## Finding the biaxial strain in the (0001) plane that gives Ga3As2P (P3m1) a desired volume per atom

The question addressed here is at which biaxial strain in the (0001) plane the volume per atom of Ga3As2P (P3m1) reaches 23.73 Å³, within 0.05 Å³, and it is answered by GFN1-xTB calculations in tblite. Calculations are available only at -1.5, -0.75, 0, +0.75 and +1.5 %, so the answer can be given only in terms of these settings.

A first calculation at 0 % gives a value of 23.48 Å³. It is established that stretching a crystal usually gives it more volume. As the value found up to this point is too low, the search continued at +1.5 %, where the calculation gave 23.97 Å³. The last two runs, joined by a straight line, suggest that the target lies at about +0.77 %. The next run therefore uses +0.75 %, the nearest setting available, and gives 23.72 Å³. The result is thus within the tolerance, which concludes the search after three runs.

Taken together, the runs of this section appear in the following table in chronological order.

```
strain (%)	volume per atom (Å³)
0	23.48
1.5	23.97
0.75	23.72
```